My goal was an in-plane stress of 0.834 GPa for Mg3Hg2SeS4 (R3m), within 0.200 GPa, by adjusting the biaxial strain in the (0001) plane. I did the calculations in SevenNet 0.13.0 at the SevenNet-0 level. Of all the settings, only -2, -1, +1 and +2 % are open to me for runs.

I began with -1 %, which gave -0.779 GPa. The value so far was too low. Since more stretching needs more tensile stress, I knew which side to go to, and the next run at +1 % gave 0.725 GPa. Close enough to the target, so I stopped here.